## Determination of the biaxial strain in the (001) plane at which Si5SnC6 (Pm) attains a given strain normal to the plane

The question to be answered is at which biaxial strain in the (001) plane the strain normal to the plane of Si5SnC6 (Pm) reaches -0.42 %, within 0.04 %. It is answered by calculations with PBEsol in VASP. Only a limited set of settings is available for the calculations, namely -1.5, -0.75, +0.75 and +1.5 %.

The first run, at -0.75 %, gives 0.19 %.

It is known that a crystal that is stretched in a plane usually gets thinner across it. With the current value too high, the setting is therefore moved to +1.5 %, and -0.41 % is obtained. Since this lies within the tolerance, no further run is needed.